Question: which of 11 crystals of space group I-42d that contain tellurium has a band gap of 1.56 eV, within 0.07 eV? The band gap is calculated with r2SCAN in the unnamed plane-wave code, one candidate at a time. The table lists the formation energy of each candidate. The values come from earlier calculations.

```
candidate  formation energy (eV/atom)
MgZnTe2                        -0.799
GaAuTe2                        -0.267
GaAgTe2                        -0.341
AlCuTe2                        -0.427
GaCuTe2                        -0.346
Ga2GeTe                        -0.244
MgCdTe2                        -0.812
ScCuTe2                        -0.760
Zn2TeSe                        -0.691
HgZnTe2                        -0.378
InCuTe2                        -0.366
```

In crystals of space group I-42d that contain tellurium, the band gap is mostly smaller where the formation energy is higher. Earlier results show this, and we use it to choose.

The first candidate is InCuTe2. Its band gap comes out at 0.43 eV. The value falls short. The choice moves to a lower formation energy: MgCdTe2, at -0.812 eV/atom. It gives 2.10 eV. The last two results define a straight line. It meets the target near a formation energy of -0.668 eV/atom. Closest left: Zn2TeSe, at -0.691 eV/atom, giving 1.73 eV. Since the result is too high, the next candidate has a higher formation energy. This is AlCuTe2, with -0.427 eV/atom. Its result: 1.65 eV. The last result is too high. So a crystal with a higher formation energy is next: HgZnTe2, with -0.378 eV/atom. It gives 0.55 eV. After five runs, no crystal was found. The wanted crystal should have a formation energy from -0.427 eV/atom to -0.378 eV/atom. This follows from the results and from the rule that guided the search. None of the remaining candidates falls in that window. The nearest value came from AlCuTe2: 1.65 eV.